The question here is which of 10 films with (100) faces has an ionisation energy of 6.28 eV, within 0.10 eV. The ionisation energy is calculated for one candidate at a time with PBE0@PBE in GPAW. All calculations start from structures relaxed earlier with PBE. From earlier calculations, the band gap is available for every candidate. These values appear in the table that follows.

| candidate | crystal structure | film | band gap (eV) |
|---|---|---|---|
| CaCdF4(100) | Pmmn | 3.9 Å | 6.962 |
| MgZnO2(100) | Pmn2_1 | 9.9 Å | 4.549 |
| Al2SeS(100) | Pmn2_1 | 7.5 Å | 2.999 |
| ZrO2(100) | P4_2/nmc | 9.1 Å | 5.473 |
| NaBiSeS(100) | Pmn2_1 | 8.4 Å | 1.940 |
| AlGa4P5(100) | Imm2 | 7.8 Å | 2.689 |
| NbSi2BiO8(100) | I-4m2 | 6.9 Å | 4.461 |
| Sn3S2O4(100) | – | 7 Å, S at the surface | 1.773 |
| Ba4In2Te2S5(100) | P4/mbm | 8.5 Å | 3.658 |
| GeSnO4(100) | P-42_1m | 7.0 Å | 3.911 |

Within films with (100) faces, earlier results show that the ionisation energy is mostly higher where the band gap is larger. This tendency guides the selection.

For NbSi2BiO8(100), the first candidate, the ionisation energy comes out as 7.93 eV.

The result is too high, so the next candidate should have a smaller band gap: Al2SeS(100), at 2.999 eV, which gives 6.77 eV.

Drawing a straight line through the last two results places the target near a band gap of 2.381 eV. The closest remaining candidate is AlGa4P5(100), with 2.689 eV, which yields 6.24 eV.

With this result inside the tolerance, the search among crystals ends after three runs.